# Screening crystals that contain silicon for a given band gap

Among 11 crystals that contain silicon, one with a band gap of 1.1 eV within 0.2 eV is sought. Each candidate is calculated separately using revTPSS in VASP 6.6.1. The crystal structures had been relaxed with PBEsol before these calculations.

The mean atomic mass of each candidate is already known and is listed below.

```
candidate    structure  mean atomic mass (u)
Si4C              R-3m                    25
ScNbSi4         I4/mmm                    42
SnSiO4          P2_1/c                    35
Pd6Si2Ge         P-62m                    85
MgSiAsP            R3m                    40
Si2N2O          Cmc2_1                    20
Pt3IrSi2Ge2         Pm                   122
NaSi2N3         Cmc2_1                    20
Hf2Si3C5           R3m                    50
MgSiP2           I-42d                    29
Li2TiSiO5       P4/nmm                    19
```

For crystals that contain silicon, earlier results indicate that the band gap is mostly smaller when the mean atomic mass is higher. This rule guided the next choice. For the first candidate, SnSiO4, the result is 2.3 eV. Too high a value calls for a higher mean atomic mass. The next candidate, Hf2Si3C5 with 50 u, gives 1.1 eV. With this result the search is complete: this crystal is the one required.